**Candidates among crystals of four elements for a specified band gap**

Using PBE0 in the unnamed plane-wave code, I calculate the band gap of one candidate at a time, looking among 15 crystals of four elements for a value of 4.176 eV within 0.200 eV. Structures had been relaxed with r2SCAN prior to these runs.

Each candidate's mean atomic mass is known in advance. The table gives it.

| candidate | structure | mean atomic mass (u) |
|---|---|---|
| Zn2BeSe2S | P3m1 | 54.96 |
| Na2La2Si3O10 | I4/mmm | 33.41 |
| Sr2ZrTiO6 | Fm-3m | 41.03 |
| Ga2InAg3S6 | C2/m | 64.19 |
| Zn6Te3Se2S | P3m1 | 80.42 |
| Li4HfCO6 | C2 | 26.19 |
| CaCdSi2O6 | C2/c | 30.47 |
| GaInCu2O4 | C2/m | 46.95 |
| CaMgSi2O6 | C2/c | 21.65 |
| Li2La2Si3O10 | I4/mmm | 31.53 |
| Zn2SiGeAs4 | I-4 | 66.40 |
| GaInBiAs | R3m | 117.11 |
| ZnCdSeS | Pmm2 | 72.21 |
| BaSrZr2O6 | P4/mmm | 50.34 |
| Ba4Zr3TiO12 | P4/mmm | 53.14 |

I rely on a trend from earlier results for crystals of four elements: those whose mean atomic mass is higher mostly have a band gap that is smaller.

I start with Na2La2Si3O10, which gives 5.188 eV. That is too high, so I turn to a crystal with a higher mean atomic mass: Sr2ZrTiO6, at 41.03 u. It gives 4.742 eV. From a straight line through the two latest results, the target lies near a mean atomic mass of 50.70 u. BaSrZr2O6, with 50.34 u, is closest and gives 5.513 eV. For BaSrZr2O6, the value went the wrong way, which shows that the mean atomic mass is only part of the picture. To come down, we choose Zn2SiGeAs4, whose mean atomic mass is higher, at 66.40 u. Its result is 2.014 eV. A straight line through the last two results puts the target at a mean atomic mass of about 56.48 u. Of those left, Zn2BeSe2S comes nearest (54.96 u), and it gives 3.733 eV. A linear estimate places the target at about 52.01 u in mean atomic mass. Among the remaining crystals, Ba4Zr3TiO12 (53.14 u) is nearest. Its result is 4.051 eV. This is the crystal I was looking for, so the search ends here.